Tuning the volume per atom of SiSn3C4 (P-43m) by biaxial strain in the (001) plane

This search finds the biaxial strain in the (001) plane that brings the volume per atom of SiSn3C4 (P-43m) to 15.14 Å³, with a tolerance of 0.04 Å³. All runs were done with PBE in CP2K. For this question, the choice is limited to -2.4, -1.2, 0, +1.2 and +2.4 %, since those are the only settings at which runs are possible.

We start at 0 %. This gives 14.93 Å³. At this point the result is too low. It is known that stretching a crystal usually gives it more volume. Following that, the next run uses +2.4 %, and the value there is 15.35 Å³.

A linear estimate from the last two runs puts the target near +1.2 %. We run at +1.2 %, the closest available setting, and get 15.14 Å³. That result is close enough to the target, and the search ends.

Below is the complete list of runs, kept in the order in which they were done.

| strain (%) | volume per atom (Å³) |
|---|---|
| 0 | 14.93 |
| 2.4 | 15.35 |
| 1.2 | 15.14 |